How the biaxial strain in the (001) plane sets the Fermi velocity of ScTiCu2 (P4/mmm)

Using FLEUR with PBEsol, we search for the biaxial strain in the (001) plane at which the Fermi velocity of ScTiCu2 (P4/mmm) equals 2.44 ×10⁵ m/s to within 0.01 ×10⁵ m/s. Only the following settings can be computed: -3.6, -2.4, -1.2 and 0 %.

Our starting point is 0 %. There the result is 2.39 ×10⁵ m/s. Since the first run sat at an extreme setting and gave too low a value, only one direction is left to search. The next run used -1.2 %. It gave 2.42 ×10⁵ m/s. A straight line through the last two runs reaches the target at about -2.0 %. The nearest setting available is -2.4 %, which gives 2.44 ×10⁵ m/s. This value is close enough to the target, so the search is finished.